The question here is which biaxial strain in the (0001) plane brings the volume per atom of Zn3Pt3Sn2 (P-6m2) to 16.900 Å³, with a tolerance of 0.050 Å³. The runs were done with PBEsol in VASP. Only the settings -1.5, 0, +1.5 and +3 % are available for runs.

The first run, at 0 %, gives 16.522 Å³. The value so far is too low. Since stretching a crystal usually gives it more volume, the next run uses +3 %, which gives 17.035 Å³. The target lies between the results at 0 % and +3 %, so we try +1.5 %, which lies between them. It gives 16.801 Å³. No setting meets the target of 16.900 Å³. The neighbouring settings +1.5 % and +3 % give results on either side of it, but neither falls within the tolerance. The closer one is +1.5 %, with 16.801 Å³. A straight line between the two results reaches the target at about +2.1 %.